Finding the pressure that gives Ti2O3 (corundum) the wanted shortest interatomic distance

For Ti2O3 (corundum), I look for the pressure that brings the shortest interatomic distance to 1.975 Å, with a tolerance of 0.002 Å. Each run is a PBEsol calculation in the unnamed code. I can only run the calculation at the following settings: -2, -1, 0, 0.3, 0.7, 1.5, 3, 5, 7.5 and 10 GPa.

My first run is at 5 GPa. The result is 1.982 Å.

My result is too high at this point. Since pressure usually brings the atoms closer together, the next setting should be 7.5 GPa. It gives 1.975 Å. That meets the tolerance, and the search is complete.